The task is to find, among 9 crystals of space group P3m1, one whose density of states near the Fermi level is 0.292 states/eV per atom, within 0.020 states/eV per atom. Candidates are calculated one after another with LDA in SIESTA. Structural relaxation was done beforehand, with rVV10. The mean atomic mass of each candidate is already known and listed below:

```
candidate   mean atomic mass (u)
FeNi2Br5Cl                 67.58
TaSi2SnC2                  63.31
WSnTe4                    135.49
NbSnTe4                   120.34
Cd2FeBr5Cl                 79.52
MoSnTe4                   120.84
Si3GeSnC3                  38.95
TaSi4Ge2C3                 47.46
V3GeSnC3                   47.52
```

Among crystals of space group P3m1, a higher mean atomic mass has mostly gone with a higher density of states near the Fermi level in earlier results, and this guides which candidate we try.

For TaSi2SnC2, the first crystal calculated, the density of states near the Fermi level is 0.556 states/eV per atom. The value is above the target. A lower mean atomic mass is therefore sought, and Si3GeSnC3 (38.95 u) is calculated next, giving 0.224 states/eV per atom. A straight line through the last two results puts the target at a mean atomic mass of about 43.94 u. Of the remaining candidates, TaSi4Ge2C3 comes closest, with 47.46 u, and gives 0.299 states/eV per atom. That matches the target within the tolerance. This crystal is the one we were looking for.